For ScAlGa2N4 (P3m1), the pressure is sought that gives a minimum direct gap of 2.526 eV, with a tolerance of 0.030 eV. All runs use PBE in ABINIT 10.8.3. The protocol allows calculations at 0, 4, 8 and 16 GPa and at no intermediate or further settings.

First setting: 8 GPa. Result: 2.676 eV. Too high. To learn which direction lowers it, the next run is at 16 GPa, which gives 2.930 eV. On a linear estimate the target lies at about 3.3 GPa. Of the settings available, 4 GPa is nearest. It gives 2.533 eV. This meets the target of 2.526 eV within the tolerance, and the search stops here.